The search covers 12 crystals of three elements. The goal is a c-axis lattice thermal conductivity at 300 K of 15.32 W/(m K), within 2.00 W/(m K). Each candidate is calculated in turn with PET-MAD-S 1.6 in UPET 0.3.1. The table below gives the transverse speed of sound of each candidate, taken from earlier calculations.

```
candidate  structure  transverse speed of sound (km/s)
HgAl2Se4         I-4                               2.0
Al4GaAs5         I-4                               3.2
Al4GaN5         R-3m                               6.2
KLaTe2          R-3m                               1.9
CaCd2As2       P-3m1                               2.3
GaIn2P3        I-4m2                               2.9
GaBP2          P-4m2                               4.7
MgZnSe2        P-4m2                               2.3
YAl2N3         P-3m1                               5.2
Sr2AsBr         R-3m                               2.2
GaIn6P7          R3m                               2.6
MgZn3Se4       I-42m                               2.4
```

The candidates are crystals of three elements. In earlier results for such crystals, a higher transverse speed of sound mostly went with a higher c-axis lattice thermal conductivity at 300 K. This rule guides the search. HgAl2Se4 goes first and gives 2.00 W/(m K). Since this falls short of the target, the search moves to a higher transverse speed of sound. GaIn2P3 has 2.9 km/s and gives 35.02 W/(m K). The linear estimate from the last two results is a transverse speed of sound of about 2.4 km/s. Among the remaining candidates, MgZn3Se4 is nearest, with 2.4 km/s. The result is 14.02 W/(m K). This is the crystal that was sought. The search ends.